We search 9 films that contain sodium for one with a maximum atomic spin moment of 2.76 μB, within 0.10 μB. Each candidate is calculated in turn with PBEsol in VASP 6.6.1.

Earlier calculations give the mean nearest-neighbour distance for every candidate, as listed here.

| candidate | crystal structure | film | mean nearest-neighbour distance (Å) |
|---|---|---|---|
| Na2CdFeAs2(001) | P-4m2 | 21.6 Å | 2.77 |
| NaFe2Sb2(100) | I4/mmm | 5.2 Å | 2.60 |
| NaMnSb(100) | P4/nmm | 10.8 Å | 2.79 |
| NaGdSeS(11-20) | R3m | 6.1 Å | 2.73 |
| NaCoO2(010) | Pmmn | 4.3 Å | 2.00 |
| NaPrS2(11-20) | R-3m | 8.1 Å | 2.71 |
| NaNiO2(100) | C2/m | 10.0 Å | 1.97 |
| NaCrS2(11-20) | R-3m | 3.5 Å | 2.39 |
| Na2CuF4(010) | P2_1/c | 9.2 Å | 2.00 |

For films that contain sodium, earlier results suggest that the mean nearest-neighbour distance and the maximum atomic spin moment tend to rise together. That helps in choosing which candidate to try. The search begins with Na2CdFeAs2(001). Its calculated maximum atomic spin moment is 2.95 μB. Since the value is too high, we move to NaGdSeS(11-20), which has a smaller mean nearest-neighbour distance (2.73 Å). The result is 6.77 μB. The rule of thumb fails for NaGdSeS(11-20), whose result lies further from the target. So the mean nearest-neighbour distance is only part of the story, and we go on. We need a lower value, so we choose NaNiO2(100) with its smaller mean nearest-neighbour distance of 1.97 Å. It gives 0.69 μB. That falls short. A crystal with a larger mean nearest-neighbour distance is next, namely NaCrS2(11-20) at 2.39 Å, giving 2.80 μB. The search ends here, since this crystal is the one sought.